The question is which of 11 crystals of four elements has an effective electron mass of 0.132 mₑ, within 0.020 mₑ. We calculate the effective electron mass one candidate at a time with PBEsol in GPAW. Structural relaxation was done separately and earlier, with PBE.

For each candidate, the band gap from earlier calculations is listed below.

```
candidate    structure  band gap (eV)
GePb2SeS2         P3m1           0.45
BaSrHf2O6         Imm2           3.75
CaZnCd2O4           Cm           0.63
MgGa4CdO8        F-43m           2.07
Zn3CdTe2Se2       Cmm2           0.55
KLi6BiO6          R-3m           1.52
GaBSbAs            R3m           0.63
Zr2HfGeS8         C222           0.47
AlInCu2Se4       P-3m1           0.38
La2ScAlO6        P-6m2           3.17
LaAl2BiO6       P4/mmm           2.81
```

Earlier work on crystals of four elements gives a useful rule of thumb: larger band gap, mostly larger effective electron mass. That is what steers the next pick. Our first run is on MgGa4CdO8, which gives 0.223 mₑ. Above target, so on to KLi6BiO6, where the band gap is smaller (1.52 eV). It gives 0.490 mₑ. The result for KLi6BiO6 goes the opposite way from what the rule of thumb suggests. Clearly more than band gap is at play here. We keep going. Since the value is too high, we try AlInCu2Se4, which has a smaller band gap of 0.38 eV. Result: 0.126 mₑ. That matches the target of 0.132 mₑ, and the search ends with this crystal.